Question: which of 14 crystals that contain oxygen has a density of 7.72 g/cm³, within 0.20 g/cm³? We calculate the density one candidate at a time, using PBE in the unnamed code.

Each candidate comes with a known mean atomic mass, shown here.

```
candidate,structure,mean atomic mass (u)
ZnSnO2,P4/mmm,54.0
Zr3SiO8,P-43m,35.8
Ni2O,Pnnm,44.5
SrTi2O4,Cmcm,35.3
Nb2SiO3,Pc,43.6
ZnCd5O6,Pmmm,60.3
La2Y2O,I4/mmm,94.3
EuO,rock salt,84.0
Ga2Ge2O3,I2_13,47.5
PbO2,R-3m,79.7
SnBi2O5,Cmcm,77.1
Ca3O,P4/mmm,34.1
V2O3,R-3c,30.0
MgZn5O6,P3m1,37.3
```

Among crystals that contain oxygen, a higher mean atomic mass mostly goes with a higher density. This comes from earlier results. It helps us pick the next candidate.

First up is V2O3, with a density of 5.12 g/cm³.

Too low. We move to a higher mean atomic mass and try ZnCd5O6 (60.3 u). The result is 7.70 g/cm³.

The result is close enough to the target. So this crystal is the one we wanted.